The target is an ionisation energy of 6.38 eV, with a tolerance of 0.07 eV, among 13 films that contain aluminium. Each candidate is calculated separately with PBE in VASP. The table lists the band gap for each candidate, as obtained in earlier calculations.

<table>
<tr><th>candidate</th><th>crystal structure</th><th>film</th><th>band gap (eV)</th></tr>
<tr><td>AlGaSbAs(010)</td><td>Cm</td><td>4.2 Å</td><td>1.6</td></tr>
<tr><td>Al2CS(11-20)</td><td>R3m</td><td>10.4 Å</td><td>0.9</td></tr>
<tr><td>Al2GaAs3(010)</td><td>Imm2</td><td>18.3 Å</td><td>1.0</td></tr>
<tr><td>AlInO3(010)</td><td>Cc</td><td>6.1 Å</td><td>2.0</td></tr>
<tr><td>AlIn2As2N(100)</td><td>Imm2</td><td>7.7 Å</td><td>0.2</td></tr>
<tr><td>Al4GeO8(001)</td><td>C2/m</td><td>22.9 Å</td><td>1.9</td></tr>
<tr><td>AlInS3(10-10)</td><td>R-3</td><td>5.5 Å</td><td>1.7</td></tr>
<tr><td>AlGaTlP3(010)</td><td>Imm2</td><td>6.0 Å</td><td>0.4</td></tr>
<tr><td>Al4SiO8(001)</td><td>C2/m</td><td>7.4 Å</td><td>2.3</td></tr>
<tr><td>InAlN2(100)</td><td>Pna2_1</td><td>5.8 Å</td><td>1.2</td></tr>
<tr><td>Al3Ga2Sb5(11-20)</td><td>R3m</td><td>4.4 Å</td><td>1.2</td></tr>
<tr><td>Al2Ga3As5(11-20)</td><td>R3m</td><td>8.1 Å</td><td>1.1</td></tr>
<tr><td>AlSb(110)</td><td>zinc blende</td><td>11.0 Å</td><td>0.6</td></tr>
</table>

For films that contain aluminium, earlier results link a larger band gap to a higher ionisation energy in most cases. This is used to pick the next candidate.

The search begins with Al2GaAs3(010), which gives 5.14 eV. The last result lies below the target. Going to a larger band gap, the choice is AlInO3(010) with 2.0 eV, giving 6.40 eV. The calculation for AlInO3(010) gives 6.40 eV, which meets the target of 6.38 eV after two runs.